## Choosing the thickness of a film with (110) faces that gives BN (zinc blende) a target band gap

This search seeks the thickness of a film with (110) faces for which the band gap of BN (zinc blende) equals 0.377 eV within 0.100 eV. All runs are LDA calculations in SIESTA. The structures were not relaxed with the method used here but with r2SCAN. Only the settings 3.8, 7.6, 11.5 and 15.3 Å are available for calculation.

Run 1 is at 7.6 Å and gives 2.319 eV.

This value is too high. One run does not show which way to move, so a second run is made at 11.5 Å. It gives 2.370 eV.

This step went the wrong way. At 3.8 Å, on the opposite side, the result is 0.349 eV.

This is within the tolerance. The search is complete.